There are 9 films that contain copper to choose from, and the target is an electron affinity of 3.824 eV, within 0.060 eV. Each candidate gets its own LDA calculation in GPAW 26.7.0. Previous calculations supply the band gap for all of the candidates, collected here.

```
candidate       crystal structure    film  band gap (eV)
ScInCu2O4(010)               C2/m   8.1 Å          0.835
BaCuP(11-20)             P6_3/mmc   6.1 Å          0.380
CuAsS(100)                   Pnma   5.6 Å          0.337
InCuTe2(110)                I-42d   4.3 Å          0.925
AlInCu2O4(010)               C2/m   7.5 Å          0.342
InCuO2(11-20)            P6_3/mmc   8.2 Å          0.323
CuPN2(110)                  I-42d   6.2 Å          1.559
BaCuTeF(100)               P4/nmm   8.6 Å          1.300
GaCu2BSe4(100)                I-4  10.7 Å          0.222
```

Previous results offer a hint for films that contain copper: where the band gap is larger, the electron affinity is mostly smaller.

1. The search starts with AlInCu2O4(010), which gives 4.527 eV.
2. Since the value is above the target, ScInCu2O4(010) follows, its band gap of 0.835 eV being larger. It returns 3.826 eV.

This is the crystal the search was looking for, found after two runs.